We look for the strain along [010] under uniaxial stress at which NbW3Si8 (Cmmm) has a mean nearest-neighbour distance of 2.6194 Å (to within 0.0009 Å), using PBEsol in VASP 6.6.1. Runs can be performed at -1, 0, +1 and +2 %, but not at any intermediate setting.

At +2 %, the first result is 2.6211 Å. Because stretching a crystal usually moves its atoms apart, a value that is too high points toward +1 %. That run gives 2.6189 Å. The result falls within the tolerance, and no further runs are needed.